## Finding a crystal with a given estimated Vickers hardness among crystals of space group Cm

This search runs through 11 crystals of space group Cm, one calculation at a time, until one has an estimated Vickers hardness of 4.37 GPa, within 0.30 GPa. All calculations use PET-OMat-S in UPET 0.3.1.

Earlier calculations already provide the volume per atom of each candidate, as listed below.

```
candidate,volume per atom (Å³)
Al2GaAsP2,21.8
AlGa4InAs5P,24.2
GaIn3Sb4,34.9
Si3GeSn4,28.4
Al2Ga3Sb3AsP,26.7
Si2GeC2,12.5
AlGaIn2Sb4,33.2
Al2GaIn3N6,13.5
SiGe5Sn6,29.7
AlIn6Sb2As5,30.5
AlIn5As3P3,26.9
```

For crystals of space group Cm, earlier results suggest a useful rule: where the volume per atom is larger, the estimated Vickers hardness is mostly lower. This helps decide which candidate to try.

The first candidate is AlIn6Sb2As5, whose estimated Vickers hardness comes out at 3.67 GPa. To bring the value up toward the target, we take SiGe5Sn6, with a smaller volume per atom of 29.7 Å³. Its result is 4.19 GPa. The target of 4.37 GPa has now been reached closely enough, and this crystal ends the search after two runs.